The question is which of 12 crystals that contain barium has a density of 5.2 g/cm³, to within 0.1 g/cm³. To answer it, we calculate the density candidate by candidate, using PET-MAD-S 1.6 in UPET 0.3.1.

Before we start, the table shows the known mean atomic mass of every candidate.

\begin{tabular}{lrr}
\hline
candidate & structure & mean atomic mass (u) \\
\hline
Ba2LaCu3O7 & Pmmm & 55.1 \\
Ba3PtO4 & I4/mmm & 83.9 \\
BaCuF3 & cubic perovskite & 51.6 \\
BaPb2 & Pnma & 183.9 \\
Ba3Al2In2 & Immm & 99.4 \\
BaLi4P2 & I4\_1/amd & 32.4 \\
BaSr3F8 & C2/m & 46.0 \\
Ba2CdSe2F2 & P-4m2 & 83.3 \\
BaAg4SbP & R3m & 103.1 \\
BaHF & half-Heusler & 52.4 \\
BaSrVGaO6 & F-43m & 44.2 \\
BaTi2PbS6 & P4/mmm & 63.3 \\
\hline
\end{tabular}

For crystals that contain barium, a higher mean atomic mass mostly goes with a higher density, as earlier results show. That helps us decide which candidate to try.

We begin with BaSr3F8, and the result is 4.5 g/cm³. That is too low, so next we try a crystal with a higher mean atomic mass: BaTi2PbS6, whose mean atomic mass is 63.3 u. It gives 4.8 g/cm³. Following a straight line through the two latest results, we want a mean atomic mass near 86.4 u. Ba3PtO4, with 83.9 u, is the closest one left. It gives 7.7 g/cm³. That is too high, so next we try a crystal with a lower mean atomic mass: Ba2CdSe2F2, whose mean atomic mass is 83.3 u. It gives 5.5 g/cm³. Here the search comes to an end without a hit. To see why, look at the range: based on what we have computed and the rule behind the search, the mean atomic mass should sit between 63.3 u and 83.3 u. Every candidate still left lies outside it. Of the crystals we did compute, Ba2CdSe2F2 came closest, with 5.5 g/cm³.